Finding a target volume per atom among crystals of space group R-3 that contain fluorine

We search among 13 crystals of space group R-3 that contain fluorine for one with a volume per atom of 16.64 Å³. A difference of 0.20 Å³ is allowed. Each candidate is calculated in turn with SevenNet-l3i5 in SevenNet 0.13.0.

The mean atomic mass is already known for every candidate. The table lists it.

```
candidate	mean atomic mass (u)
NaBrF6	27.1
CsBrF6	40.9
BePdF6	28.7
KBrF6	29.1
InAsF6	38.0
RbBrF6	34.9
CuSnF6	37.0
CdSnF6	43.1
CrSnF6	35.6
CsAsF6	40.2
InSbF6	43.8
CaSnF6	34.1
LiSbF6	30.3
```

For crystals of space group R-3 that contain fluorine, earlier results link mean atomic mass and volume per atom. Where the mean atomic mass is higher, the volume per atom is mostly larger too. This helps us pick candidates. We begin with CuSnF6 and obtain 14.12 Å³. The result is too low. A crystal with a higher mean atomic mass should help. We choose CdSnF6, at 43.1 u, and get 16.59 Å³. The result is close enough to 16.64 Å³, and the search stops here.